At which biaxial strain in the (001) plane does the mean nearest-neighbour distance of SrS (rock salt) reach 2.966 Å, within 0.002 Å? Calculations with PBEsol in GPAW 26.7.0 answer this. Only the settings 0, +1.2, +2.4 and +3.6 % are available for runs.

At 0 %, the first run yields 2.988 Å. The search started from an extreme setting. That run gave a value that was too high. All remaining settings therefore lie on one side. The next choice was +2.4 %, which gave 2.967 Å. This is close enough to the target of 2.966 Å. The search stops here.